# Search over biaxial strain in the (0001) plane for the target density of Zn2GaIn3O8 (R-3m)

For Zn2GaIn3O8 (R-3m), we vary the biaxial strain in the (0001) plane and calculate the density with PBEsol in VASP until it meets 6.72 g/cm³, within 0.02 g/cm³. For this question, the workflow performs runs at -2.4, -1.2, 0, +1.2 and +2.4 % and at no intermediate setting.

The first run, at 0 %, gives 6.57 g/cm³. The current result is too low, and stretching a crystal usually lowers its density. The next run therefore uses -2.4 % and yields 6.76 g/cm³.

The results at -2.4 % and 0 % lie on either side of the target. A run at -1.2 %, between them, yields 6.66 g/cm³. Both neighbouring settings, -2.4 % and -1.2 %, miss the tolerance, although their results lie on either side of the target of 6.72 g/cm³. Of the two, -2.4 % is closer, with 6.76 g/cm³. A linear estimate puts the target at about -1.9 %.